## A search over crystals of four elements for a chosen value of maximum zone-centre phonon frequency without LO shift

We have 8 crystals of four elements and want one with a maximum zone-centre phonon frequency without LO shift of 400 cm⁻¹, allowing 20 cm⁻¹. Calculations with PBE in Quantum ESPRESSO 7.5 are made for one candidate at a time. For each candidate, the table lists the volume per atom from earlier calculations.

| candidate | structure | volume per atom (Å³) |
|---|---|---|
| K2LiFeF6 | P-3m1 | 15.0 |
| Ba2HfTiO6 | Amm2 | 14.3 |
| KAgSnF6 | F-43m | 19.5 |
| CaHfAl2O6 | P4/mmm | 10.0 |
| Sr2ZnWO6 | Fm-3m | 13.0 |
| MgCd2Te2S | Imm2 | 31.7 |
| Ba2CaWO6 | I4/m | 15.1 |
| BaHfAl2O6 | P4/mmm | 10.7 |

A useful guide comes from earlier results for crystals of four elements. Those with a larger volume per atom mostly have a lower maximum zone-centre phonon frequency without LO shift, so we pick candidates with this in mind.

Starting with Sr2ZnWO6, we obtain 839 cm⁻¹. The result is above the target. We therefore try KAgSnF6, with a larger volume per atom of 19.5 Å³, and obtain 520 cm⁻¹. The value lies above the target. Moving to a larger volume per atom, we calculate MgCd2Te2S, whose volume per atom is 31.7 Å³, and get 288 cm⁻¹. The search stops here without finding the crystal. The rule we followed, together with what we have computed, points to a volume per atom between 19.5 Å³ and 31.7 Å³, but no candidate left to try has a value there. Of the crystals examined, MgCd2Te2S came nearest, with 288 cm⁻¹.